## A screen of crystals of space group Immm for a desired formation energy

Which of 10 crystals of space group Immm reaches a formation energy of -1.928 eV/atom, within 0.070 eV/atom? To answer this, the formation energy is calculated with PBEsol in the unnamed code, one candidate after another. The mean atomic mass of each candidate is already known and is listed in the table below.

<table>
<tr><th>candidate</th><th>mean atomic mass (u)</th></tr>
<tr><td>VPd2</td><td>87.93</td></tr>
<tr><td>Y3Al2N5</td><td>39.07</td></tr>
<tr><td>Sn3Se2S</td><td>91.02</td></tr>
<tr><td>Y2Se3</td><td>82.95</td></tr>
<tr><td>Hf2TiSe6</td><td>97.63</td></tr>
<tr><td>AlMo3</td><td>78.71</td></tr>
<tr><td>BaSr3O8</td><td>44.02</td></tr>
<tr><td>TaNbP2O8</td><td>38.65</td></tr>
<tr><td>Ir3SiO8</td><td>61.06</td></tr>
<tr><td>Y2Ni2Ge</td><td>73.57</td></tr>
</table>

Earlier results for crystals of space group Immm show that those with a higher mean atomic mass mostly have a higher formation energy, and this trend guides the choice of candidates. For the first candidate, AlMo3, the result is -0.094 eV/atom. Because the value exceeds the target, TaNbP2O8 is tried next, since its mean atomic mass of 38.65 u is lower. It returns -2.086 eV/atom. Drawing a straight line through the two most recent results places the target near a mean atomic mass of 41.83 u, so BaSr3O8, the closest of those left at 44.02 u, is calculated next and yields -1.963 eV/atom. It follows that this is the crystal being looked for, found after three runs.